# The search for a given Debye temperature among crystals of space group R-3m

Calculations with PET-MAD-S 1.6 in UPET are used to find, among 12 crystals of space group R-3m, a crystal with a Debye temperature of 304.8 K, within 20.0 K. The candidates are treated one at a time. Values of the mean atomic mass, available beforehand for every candidate, are collected in the table below.

| candidate | mean atomic mass (u) |
|---|---|
| Ni3Sn2P2 | 67.92 |
| Zr2SeC | 68.36 |
| Tl2BrCl | 131.03 |
| Cs2Rb2PI | 99.11 |
| Y4GaN5 | 49.54 |
| ZnSnSe2 | 85.51 |
| Cs2Rb2PCl | 83.86 |
| GaIn4N5 | 59.90 |
| Cs2Rb2PBr | 91.27 |
| TaV2B6 | 38.63 |
| HfZn3Ga3 | 83.40 |
| ZrHf4N5 | 87.52 |

Among crystals of space group R-3m, a higher mean atomic mass has generally been found to accompany a lower Debye temperature in earlier results. The selection of candidates is guided accordingly.

Starting with Cs2Rb2PI, the calculated Debye temperature is 88.7 K. Since the result falls short of the target, the next candidate is chosen with a lower mean atomic mass. This is HfZn3Ga3, with a mean atomic mass of 83.40 u, and its calculation yields 311.4 K. The deviation from the target lies within the tolerance. This crystal is accordingly the one sought, found after two runs.